The aim is to find, among 15 crystals of space group Immm, one with a density of states near the Fermi level of 1.08 states/eV per atom to within 0.03 states/eV per atom. Candidates are calculated one after another using LDA in VASP 6.6.1. Each candidate's mean atomic mass, known beforehand, is given in the following table.

```
candidate	mean atomic mass (u)
TiMo3	84
Li2CuO2	22
VNi2	56
NiIr2Si6	68
Ta2VC3	75
NiPd2Si6	49
NbMo3	95
ZrHf2C3	81
HfTi2C3	52
Co2NiSi6	38
VMo3	85
Ti2TaC3	52
NiIr2	148
As4Te3S3	78
NiRu2Si6	48
```

Earlier results for crystals of space group Immm show that those with a higher mean atomic mass mostly have a higher density of states near the Fermi level, and this guides the choice. The first candidate is NiPd2Si6, with a calculated density of states near the Fermi level of 0.29 states/eV per atom. Since the result falls short of the target, the next candidate is NbMo3, with a higher mean atomic mass of 95 u. Its result is 0.51 states/eV per atom. The value is below the target. Moving to a higher mean atomic mass, the search turns to NiIr2 (148 u), which gives 1.08 states/eV per atom. The result matches the target of 1.08 states/eV per atom within the tolerance, so this is the crystal that was looked for.